Task: tune the pressure until TiPtTe4 (P2/m) has a lattice parameter b of 3.9292 Å, within 0.0010 Å. All runs are r2SCAN+D3(BJ) in VASP. The available settings are limited to 0, 0.5, 1 and 1.5 GPa, and the answer must be sought among these.

We started at 0 GPa and got 3.9425 Å. With the value too high and knowing that pressure usually shortens the lattice parameters, we step over to 0.5 GPa. That run gives 3.9358 Å. The linear estimate says about 0.99 GPa. We ran the nearest available setting, 1 GPa, and got 3.9286 Å. That matches 3.9292 Å within the tolerance. Search finished.